This section determines the strain along [111] under uniaxial stress at which Si (diamond) attains a minimum optical phonon frequency of 496.13 cm⁻¹, with a tolerance of 0.80 cm⁻¹. All runs use PBE in CP2K. Runs are possible at -2, -1, +1 and +2 % and at no other setting.

Starting at -2 %, we obtain 512.69 cm⁻¹.
The opening run sat at one end of the range of settings. Its value is too high. This leaves only the settings on one side. The search continues with -1 %, which yields 511.03 cm⁻¹.
The direction was right, but the step was too short. At +1 %, further along, the value is 502.98 cm⁻¹.
A straight line through the last two runs reaches the target at about +2.7 %. The nearest available setting is +2 %, and it gives 496.32 cm⁻¹.
This lies within the tolerance. The search ends here.